At which biaxial strain in the (100) plane does the band gap of SrZrAl6O12 (C2) reach 3.454 eV, within 0.020 eV? I answer this with PBE calculations in Quantum ESPRESSO 7.5. Runs were possible only at -3, -2, -1 and 0 %, so the answer is limited to these settings.

The first run, at 0 %, gives 3.225 eV.

The first run uses the setting at one end of the range and gives a value that is too low. Only settings on one side remain, so -1 % comes next. It gives 3.346 eV.

Drawing a straight line through the last two results, I expect the target at about -1.9 %. At -2 %, the nearest setting, I get 3.465 eV.

With this, the search is done. The result is within the tolerance, and it took three runs.